The task is to find, among 10 crystals of two elements, a crystal whose Young's modulus is 294 GPa, allowing a deviation of 7 GPa. We calculate the candidates one after another with MACE-MPA-0 in MACE 0.3.16. For each candidate, the volume per atom is known from earlier calculations and is shown below.

```json
[
  {"candidate": "IrMo", "structure": "R-3m", "volume per atom (Å³)": 15.01},
  {"candidate": "TiMo2", "structure": "cubic Laves", "volume per atom (Å³)": 16.68},
  {"candidate": "Ge7C", "structure": "P-43m", "volume per atom (Å³)": 19.91},
  {"candidate": "LuS", "structure": "rock salt", "volume per atom (Å³)": 19.72},
  {"candidate": "ThN", "structure": "rock salt", "volume per atom (Å³)": 17.44},
  {"candidate": "NiCu3", "structure": "Cu3Au type", "volume per atom (Å³)": 11.72},
  {"candidate": "TaCu", "structure": "C2/m", "volume per atom (Å³)": 15.33},
  {"candidate": "HfO2", "structure": "fluorite", "volume per atom (Å³)": 10.88},
  {"candidate": "Rh2Sb", "structure": "antifluorite", "volume per atom (Å³)": 18.23},
  {"candidate": "Sc2O3", "structure": "R-3c", "volume per atom (Å³)": 11.95}
]
```

Earlier results for crystals of two elements show that those with a larger volume per atom mostly have a lower Young's modulus. We use this trend to guide our choice.

The first candidate is TiMo2, with a calculated Young's modulus of 194 GPa. This is too low, so we next choose a crystal with a smaller volume per atom: Sc2O3, whose volume per atom is 11.95 Å³. It gives 213 GPa. Because this is too low, the next run is for HfO2, a crystal with a smaller volume per atom (10.88 Å³). It yields 290 GPa. This crystal meets the target within the tolerance, which concludes the search.